Search for the pressure that brings the lattice parameter c of Ga2SbAs (P-4m2) to 11.638 Å, within 0.008 Å, using PBE+D4 calculations in CP2K. The available settings are 0, 0.5, 1 and 2 GPa. No runs are possible between or beyond them.

First run at 0.5 GPa: 11.746 Å. The result is too high, and pressure usually shortens the lattice parameters. Moved to 1 GPa accordingly, which gives 11.702 Å. A straight line through the last two runs reaches the target at about 1.73 GPa. Nearest available setting is 2 GPa, which gives 11.641 Å. Inside the tolerance, so search finished. Total: three runs.